Finding the strain along [001] under uniaxial stress that gives BaTiO3 (P4mm) the wanted volume per atom

Using SevenNet-0 in SevenNet, we look for the strain along [001] under uniaxial stress at which the volume per atom of BaTiO3 (P4mm) equals 13.54 Å³ to within 0.02 Å³. Keep in mind that calculations are available only at -4.5, -3, -1.5 and 0 %, so the answer has to be one of these settings.

The first run, at -4.5 %, gives 13.23 Å³. So far the result is too low. Recall that stretching a crystal usually gives it more volume. Following that, we try -3 % next and obtain 13.34 Å³. A straight line through the last two runs reaches the target at about -0.3 %. The nearest available setting is 0 %, which gives 13.58 Å³. The target lies between the results at -3 % and 0 %, so we try -1.5 %, which lies between them. It gives 13.46 Å³. The search ends without a match. The neighbouring settings -1.5 % and 0 % give results on either side of 13.54 Å³, and both fall outside the tolerance. Of the two, 0 % comes closest, at 13.58 Å³. Interpolating linearly between them puts the target at about -0.5 %.